Density of Al2Cu (antifluorite) against biaxial strain in the (111) plane, aiming for a target value

The question is at what biaxial strain in the (111) plane the density of Al2Cu (antifluorite) reaches 4.226 g/cm³, to within 0.006 g/cm³. It is answered by calculations with LDA in CP2K. Only -0.5, 0, +0.5 and +1 % are on offer as run settings.

The first run, at 0 %, gives 4.271 g/cm³. Because stretching a crystal usually lowers its density, and the current value is too high, +1 % is the setting to try next. It gives 4.211 g/cm³. Since the results at 0 % and +1 % bracket the target, we try +0.5 %, which lies between them, and get 4.242 g/cm³. Closing this one unmatched. +1 % is the closest result (4.211 g/cm³), but like its neighbour it sits outside the tolerance. Since 4.226 g/cm³ lies between the results for +0.5 % and +1 %, a straight-line estimate puts it at about +0.76 %.